Searching films with (100) faces for a target ionisation energy

Among 13 films with (100) faces, we seek one whose ionisation energy is 6.604 eV, to within 0.080 eV. Runs in GPAW with PBE+D3 give the ionisation energy candidate by candidate. The crystal structures come from an earlier relaxation with PBE.

The band gap of each candidate is known from earlier calculations and appears below.

| candidate | crystal structure | film | band gap (eV) |
|---|---|---|---|
| CdSnO3(100) | C2/m | 17.4 Å | 0.772 |
| BAsO4(100) | I-4 | 6.9 Å | 3.316 |
| Ga3As2P(100) | Imm2 | 4.0 Å | 1.706 |
| Ga2O3(100) | C2/m | 6.1 Å | 2.035 |
| BeO(100) | P4_2/mnm | 7.0 Å | 5.697 |
| CaCdF4(100) | Pmmn | 7.8 Å | 3.790 |
| Ga4In2SbAsP4(100) | – | 8 Å, Sb at the surface | 1.164 |
| ZnSnO3(100) | C2/m | 10.4 Å | 1.612 |
| SiO2(100) | rutile | 6.4 Å | 4.614 |
| MgH2(100) | rutile | 13.5 Å | 3.391 |
| Ga2InAsP2(100) | – | 8 Å, As at the surface | 1.266 |
| InCuSe2(100) | Pmn2_1 | 8.3 Å | 0.432 |
| Ga4In2AsP4N(100) | – | 8 Å, N at the surface | 0.971 |

Among films with (100) faces, earlier results show that a larger band gap mostly goes with a higher ionisation energy. This guides the choice. The first calculation treats SiO2(100) and yields 8.714 eV. The result exceeds the target. We move to a smaller band gap and pick Ga3As2P(100) (1.706 eV), which gives 5.366 eV. A straight line through the last two results puts the target at a band gap of about 2.781 eV. Of the remaining candidates, BAsO4(100) comes closest (3.316 eV) and gives 6.601 eV. The result matches the target of 6.604 eV within the tolerance. This is the crystal the search looks for.